Finding the pressure that gives Ag (hcp) a chosen c-axis product of resistivity and mean free path

Using PBEsol in VASP 6.6.1, we search for the pressure at which the c-axis product of resistivity and mean free path of Ag (hcp) comes to 8.70 ×10⁻¹⁶ Ω m², allowing a deviation of 0.01 ×10⁻¹⁶ Ω m². The calculations cover only the settings 0, 1.5, 3 and 4.5 GPa.

We begin at 0 GPa and obtain 8.75 ×10⁻¹⁶ Ω m².

With the first run at the outermost setting and its value too high, all remaining settings lie on a single side. The calculation therefore continues with 3 GPa, which yields 8.61 ×10⁻¹⁶ Ω m².

From a linear estimate through the last two points, the target lies at about 1.1 GPa. At 1.5 GPa, the closest available setting, the calculation gives 8.70 ×10⁻¹⁶ Ω m².

This lies within the tolerance, and the search ends after three runs.